A search of crystals of space group P4/nmm for a given volume per atom

Among 11 crystals of space group P4/nmm, one with a volume per atom of 21.4 Å³, within 0.5 Å³, is sought. Calculations use r2SCAN+rVV10 in VASP, one candidate per run.

Known mean atomic mass for all candidates is listed below.

| candidate | mean atomic mass (u) |
|---|---|
| InSb | 118 |
| CuSe | 71 |
| InBi | 162 |
| TiVGe | 57 |
| InAs | 95 |
| CuBr | 72 |
| NiSe | 69 |
| HfGeSe | 110 |
| CuI | 95 |
| Cd2SeS | 84 |
| HfSiTe | 111 |

In earlier results for crystals of space group P4/nmm, the mean atomic mass and the volume per atom mostly rise together. A candidate with a higher mean atomic mass is therefore expected to have a larger volume per atom.

CuSe is calculated first and gives 18.9 Å³. To raise the value, Cd2SeS (mean atomic mass 84 u, so higher) is tried: 21.5 Å³. Search complete: Cd2SeS, with 21.5 Å³, after two runs.